We have 12 crystals of three elements, and we want the one whose estimated Vickers hardness comes to 9.9 GPa, give or take 0.3 GPa. Each candidate gets its own MACE-MPA-0 calculation in MACE. Each candidate's mean nearest-neighbour distance is already known from earlier calculations, and the table collects them:

```
candidate,structure,mean nearest-neighbour distance (Å)
In3SbP2,P3m1,2.617
Si22SnC,P1,2.284
In3SbAs2,Imm2,2.712
Si2Ge3Sn,Cm,2.443
Ge3Sn3N8,Imm2,2.011
Si3Sn3N8,Pm,1.823
AlIn2N3,Cmc2_1,2.041
Si6SnC,Pm,2.173
Si5GeSn2,Cmm2,2.458
In3As2P,P3m1,2.629
Ga2PN,Pmn2_1,2.094
SiGe2Sn,Pmm2,2.494
```

To choose the next candidate, we lean on earlier results for crystals of three elements, which show that those with a larger mean nearest-neighbour distance mostly have a lower estimated Vickers hardness.

We begin with Si2Ge3Sn. The calculation gives 4.5 GPa.

As the result falls short of the target, Ge3Sn3N8, with a smaller mean nearest-neighbour distance of 2.011 Å, is calculated next and gives 14.6 GPa.

A straight line through the two latest results crosses the target at a mean nearest-neighbour distance of about 2.212 Å. So we pick Si6SnC, with 2.173 Å, and get 6.1 GPa.

From the last two results, a straight line says we need a mean nearest-neighbour distance of roughly 2.101 Å. Among the remaining crystals, Ga2PN is nearest with 2.094 Å. Its result is 5.5 GPa.

Ga2PN doesn't follow the rule of thumb, since its result lies further from the target. So there is more to it than the mean nearest-neighbour distance. With the value below the target, AlIn2N3 is tried next for its smaller mean nearest-neighbour distance of 2.041 Å. The result is 9.7 GPa.

That settles it: this is the crystal we were looking for, found after five runs.